We look among 13 crystals that contain silver for a maximum zone-centre phonon frequency without LO shift of 579 cm⁻¹ within 40 cm⁻¹, calculating one candidate after another with PBEsol in VASP.

The table lists the mean nearest-neighbour distance of every candidate, as known from earlier calculations.

```
candidate     structure  mean nearest-neighbour distance (Å)
Ag2SiF6           Fm-3m                               1.9298
AgAuI2              R3m                               2.7675
Ag2Pb      antifluorite                               2.8450
Li2AgGe           F-43m                               2.6766
AgAuPt2            C2/m                               2.7828
InCu2Ag           F-43m                               2.7004
InNiAg             P3m1                               2.6745
AgBr           wurtzite                               2.6548
AgH            wurtzite                               1.9163
ZnAgH2           P4/mmm                               1.8943
In2Ni3Ag         P6/mmm                               2.5841
NaAg2IBr2          P3m1                               2.8881
InAgAu2            P3m1                               2.8743
```

Guide: for crystals that contain silver, earlier results show a lower maximum zone-centre phonon frequency without LO shift mostly where the mean nearest-neighbour distance is larger.

AgBr comes first and yields 147 cm⁻¹. The result is too low. Ag2SiF6, with the smaller mean nearest-neighbour distance of 1.9298 Å, follows and gives 711 cm⁻¹. Too high, hence In2Ni3Ag, with mean nearest-neighbour distance 2.5841 Å, which is larger. It gives 250 cm⁻¹. Result: none found. The results so far and the search rule place the wanted mean nearest-neighbour distance between 1.9298 Å and 2.5841 Å, but no untried candidate lies in that range. Closest: Ag2SiF6, with 711 cm⁻¹.